Our question concerns GaInSeS (single layer): which strain along the line at right angles to a shortest lattice vector under uniaxial stress yields a band gap of 1.094 eV within 0.009 eV? We proceed by running PBE calculations in VASP. Calculations are available only at 0, +1.2, +2.4 and +4.8 %, so the answer has to be one of these settings.

At 0 %, the starting point, the result is 1.289 eV. Starting from the end of the range gave a value that was too high. That leaves settings on one side only. With +1.2 % the result is 1.242 eV. The linear estimate from the last two runs is about +5.0 %. The nearest setting we can use is +4.8 %, giving 1.099 eV. The run at +4.8 % gives 1.099 eV and so meets the target. In total we needed three runs.